The aim is to find the biaxial strain in the (111) plane that brings the mean nearest-neighbour distance of CdS (zinc blende) to 2.5330 Å, to within 0.0007 Å. Calculations use PBEsol in VASP. Only the settings -0.75, 0, +0.75 and +1.5 % are available for runs.

First, at 0 %: 2.5257 Å. The value so far is too low. Since stretching a crystal usually moves its atoms apart, the next run uses +1.5 %, which gives 2.5330 Å. Since this falls within the tolerance, no further run is needed.